## Which share of Al replaced by In gives Al2O3 (R-3c) the wanted band gap

Search over the share of Al replaced by In for Al2O3 (R-3c), target band gap 5.5 eV, tolerance 0.3 eV. Method HSE06@PBE, program GPAW 26.7.0. All structures had been relaxed with PBEsol prior to the calculations. Runs can be set up at 0, 25, 50, 75 and 100 %. Intermediate settings are not possible.

Initial setting 0 %. Result: 8.0 eV. The starting setting was the end of the available range, and its value was too high. The search can move in one direction only. Next: 50 %, giving 4.0 eV. The last two runs, joined by a straight line, put the target near 31 %. At 25 %, the nearest setting, the result is 5.4 eV. The target was 5.5 eV, and this result is within tolerance. Done.

The table gives every run in order of execution.

| share replaced (%) | band gap (eV) |
|---|---|
| 0 | 8.0 |
| 50 | 4.0 |
| 25 | 5.4 |